Using r2SCAN in VASP 6.6.1, we calculate the formation energy of 9 crystals of space group Fm-3m one at a time until one reaches −1.275 eV/atom, within 0.100 eV/atom.

Earlier calculations provide the mean nearest-neighbour distance for each of the candidates, which we collect in the table below.

| candidate | mean nearest-neighbour distance (Å) |
|---|---|
| Na3Bi | 3.292 |
| Rb3Bi | 3.899 |
| Cs2NaLaBr6 | 3.125 |
| K2AuSbCl6 | 2.857 |
| LaScAl2O6 | 2.006 |
| K3Bi | 3.725 |
| Ba2NbInO6 | 2.198 |
| Rb2NbSbO6 | 2.179 |
| FeCu7 | 2.545 |

To decide which candidate to try, we rely on earlier results for crystals of space group Fm-3m, in which those with a larger mean nearest-neighbour distance mostly also have a higher formation energy.

Beginning with K3Bi, we find a formation energy of −0.498 eV/atom. The result is too high, so we pick Na3Bi, which has a smaller mean nearest-neighbour distance of 3.292 Å. Its calculation gives −0.497 eV/atom. Contrary to the rule of thumb, Na3Bi takes us further from the target. The mean nearest-neighbour distance evidently does not decide everything, and we go on from here. Since the result is above the target, we turn to a crystal with a smaller mean nearest-neighbour distance, namely K2AuSbCl6 (2.857 Å). It gives −1.270 eV/atom. We have therefore found the crystal in question and can stop here.